### Thickness of a film with (100) faces and the minimum direct gap of Cs2SnCl6 (Fm-3m)

We search for the thickness of a film with (100) faces that brings the minimum direct gap of Cs2SnCl6 (Fm-3m) to 3.019 eV within 0.020 eV, using PBE in VASP. We can run calculations only at 3.8, 7.6, 11.4 and 15.2 Å.

At 11.4 Å, the first run yields 2.665 eV.

That is too low, and one run does not show which way to go, so the second run uses 7.6 Å. It gives 2.878 eV.

That moves toward the target but falls short, so we continue to 3.8 Å and get 3.007 eV.

This lies within the tolerance around the target of 3.019 eV, so the search stops after three runs.